### Finding the strain along [110] under uniaxial stress that gives Rb2SnCl6 (Fm-3m) the wanted uniaxial stress

For Rb2SnCl6 (Fm-3m), the uniaxial stress should come to 0.25 GPa, within 0.06 GPa, and the task is to find the strain along [110] under uniaxial stress that does this. Calculations are made with PBEsol in the unnamed code. The setup allows runs at -3, -1.5, +1.5 and +3 %, with no settings in between or beyond these.

Starting at +3 %, the calculation gives 0.43 GPa.

The value so far is too high. Since more stretching needs more tensile stress, the next run moves to -1.5 %, which gives -0.31 GPa.

The straight line through the two latest points crosses the target at roughly +1.9 %. At +1.5 %, the nearest setting, the value is 0.24 GPa.

This lies within the tolerance of the target, so the search ends here.